### Solving for shear strain between [100] and [001]: the mean nearest-neighbour distance of Si9Ge (Imm2)

The task: find the shear strain between [100] and [001] at which Si9Ge (Imm2) has a mean nearest-neighbour distance of 2.332 Å, to within 0.001 Å. We compute with PBEsol in VASP 6.6.1. The set of possible settings consists of 0, +2.25, +4.5 and +6.75 % and nothing in between.

The search begins at 0 %, which gives 2.355 Å. We start at the end of the available settings, and the value comes out too high. The remaining settings all lie on one side, so we take +2.25 % next and find 2.350 Å. Still short of the target, we step further to +4.5 %, which returns 2.340 Å. Through the last two results, a straight line hits the target near +6.3 %. At +6.75 %, the nearest setting we can use, we get 2.332 Å. The result meets the target 2.332 Å within the tolerance, and we stop here after four runs.